The question for BeTe (zinc blende) is this: at which shear strain between [110] and [001] does its band gap come to 2.70 eV, within 0.02 eV? Calculations with HSE06 in VASP will tell us. The starting point for these calculations was a set of structures already relaxed with r2SCAN. The only settings at which we can run the calculation are 0, +2.25, +4.5 and +6.75 %.

At +2.25 %, the first calculation gives a value of 2.60 eV. That lies below the target. With only one run we do not yet know which way to move, so we add a run at +4.5 %, which yields 2.47 eV. Fitting a straight line to the last two points, we expect the target at about +0.5 %, so the next run is at 0 %, the nearest available setting. It yields 2.70 eV. That falls within the tolerance, so no further runs are needed, and the search is complete after three runs.